ScGa3N4 (P-6m2): matching a target density through the pressure

For ScGa3N4 (P-6m2), we looked for the pressure at which the density was 5.48 g/cm³, give or take 0.01 g/cm³. We ran PBE in VASP 6.6.1 at one setting after another. We restricted ourselves to 0, 1.5, 3, 4.5 and 6 GPa, because no calculations could be carried out at any other setting.

The first run, at 0 GPa, gave 5.37 g/cm³.

We were too low at this stage. Since pressure raises the density, we moved to 3 GPa, on the side that should correct this. That run gave 5.47 g/cm³.

Since this was close enough to the target of 5.48 g/cm³, no further runs were needed.